### Selecting from crystals of space group P3 by formation energy

Among 8 crystals of space group P3, one with a formation energy of −1.864 eV/atom, within 0.040 eV/atom, is sought. Candidates are calculated one at a time with PBE in the unnamed plane-wave code.

For all candidates the mean atomic mass is known beforehand:

```
candidate    mean atomic mass (u)
K4VSbO6                     35.42
Si3GeO8                     23.74
SiGe3O8                     31.16
Ta3Nb2VN6                   71.97
La3Ga2TlPb3                153.57
K4NbSbO6                    38.92
Ti3Ir3SiGe2                 99.29
K4TaSbO6                    46.26
```

The choice is guided by earlier results for crystals of space group P3: where the mean atomic mass is higher, the formation energy is mostly higher as well.

The first result, for Ta3Nb2VN6, is −1.109 eV/atom. This is above the target. A candidate with a lower mean atomic mass should help, and Si3GeO8 has one, at 23.74 u. Its result is −2.466 eV/atom. Linear estimate from the last two results: a mean atomic mass of about 45.14 u. Next is K4TaSbO6, nearest at 46.26 u, giving −1.852 eV/atom. The search therefore ends here with the crystal sought.